# A search of crystals of space group I-42m for a prescribed formation energy

This section searches 13 crystals of space group I-42m for a formation energy of −3.16 eV/atom within 0.10 eV/atom, calculating one candidate at a time with PBE in Quantum ESPRESSO. From earlier calculations, the volume per atom of the candidates is as follows.

```
candidate,volume per atom (Å³)
Hf3NbO8,11.2
Zn2InAgSe4,26.1
Al2GaInSb4,31.4
SrTi2PbO6,12.3
K2Li2HfTiN4,16.5
Hf3SnO8,11.5
Zn2InAuSe4,25.9
Zn2InCuSe4,24.4
LiZn2InSe4,25.0
LuYAl2O6,10.1
CsRbHf2Cu2N4,19.5
Ga4As3P,23.0
NaLaRu2O6,11.9
```

Earlier results for crystals of space group I-42m show that those with a larger volume per atom mostly have a higher formation energy. This guides the choice of the next candidate.

1. The first candidate is Al2GaInSb4, whose formation energy comes out as −0.15 eV/atom.
2. The value lies above the target. Choosing a smaller volume per atom, the next candidate is SrTi2PbO6 at 12.3 Å³, giving −2.72 eV/atom.
3. The result exceeds the target. The next candidate is therefore Hf3NbO8, whose volume per atom is smaller at 11.2 Å³. Its result is −3.16 eV/atom.

The crystal thus meets the target of −3.16 eV/atom, and no further candidate is examined.